We look for the biaxial strain in the (0001) plane that gives Sc5Ga2N7 (R-3m) a density of 4.930 g/cm³, to within 0.006 g/cm³, using PBE in VASP. The setup allows runs at 0, +0.5, +1 and +1.5 % and at no other settings.

We begin with 0 %, which yields 4.973 g/cm³. We know that stretching a crystal usually lowers its density. With the value too high, the next setting is +0.5 %, and it returns 4.934 g/cm³. That lies close enough to 4.930 g/cm³, and the search ends after two runs.